The question considered here is which share of Te replaced by Se gives ZnCd3Te4 (Amm2) a mean nearest-neighbour distance of 2.69 Å, to within 0.02 Å. It is answered with PBEsol calculations carried out in VASP. The set of settings at which calculations were possible is limited to 0, 25, 50, 75 and 100 %.

The search begins at 50 %, where the value obtained is 2.61 Å.

This falls below the target. A second calculation, at 100 %, is needed to determine the direction of change, and it gives 2.54 Å.

As the last step led away from the target, the next setting, 25 %, is chosen on the other side. It gives 2.64 Å.

The change was in the right direction but insufficient. Continuing in the same direction, a calculation at 0 % gives 2.72 Å.

No available setting meets the target. The target of 2.69 Å lies between the results for the neighbouring settings 0 % and 25 %, yet neither result falls within the tolerance. The closer of the two is 0 %, with 2.72 Å. Linear interpolation between them reaches the target at approximately 9 %.

For reference, the table below lists every run discussed so far, arranged in the order of execution.

```
share replaced (%)  mean nearest-neighbour distance (Å)
50                                                 2.61
100                                                2.54
25                                                 2.64
0                                                  2.72
```